This study seeks the biaxial strain in the (0001) plane that brings the mean nearest-neighbour distance of Co9Cu5 (P3m1) to 2.4036 Å, within 0.0010 Å, by means of PBEsol calculations with the unnamed code. The set of settings at which runs were possible comprises -2.4, -1.6, -0.8 and 0 % and no others.

A first calculation is made at 0 %, giving 2.4338 Å. The value obtained so far is too high. Since stretching a crystal usually moves its atoms apart, the next run used −1.6 %, which gave 2.4188 Å. The change was in the correct direction yet insufficient. Continuing to −2.4 % yields 2.4041 Å. With this result inside the tolerance, the search is complete after three runs in total.